The aim is to find, among 11 crystals of two elements, a crystal whose minimum direct gap is 5.47 eV to within 0.10 eV. The minimum direct gap was computed with HSE06@PBE in GPAW 26.7.0, one candidate at a time. All structures were taken from an earlier relaxation with r2SCAN+D3(BJ). The table below lists the mean atomic mass of each candidate, which is already known.

```
candidate,mean atomic mass (u)
BiBr3 (C2/m),112
SbI3 (P6_3),126
HO (P4_12_12),9
SiBr4 (P2_1/c),70
HgI2 (P4_2/nmc),151
BaI2 (Pnma),130
InI3 (P2_1/c),124
MoSe2 (R3m),85
As2O3 (Fd-3m),40
HgBr2 (Cmc2_1),120
HfS2 (P6_3mc),81
```

Among crystals of two elements, a higher mean atomic mass mostly goes with a smaller minimum direct gap, according to earlier results. This guides which candidate to try next.

The first candidate is MoSe2, whose minimum direct gap comes out as 1.93 eV. This is too low, so the next candidate should have a lower mean atomic mass. We chose HO, with a mean atomic mass of 9 u, which gives 7.02 eV. A linear estimate from the last two results places the target near a mean atomic mass of 32 u. The closest remaining candidate is As2O3, at 40 u, which gives 5.48 eV. The search is complete: this is the crystal being looked for.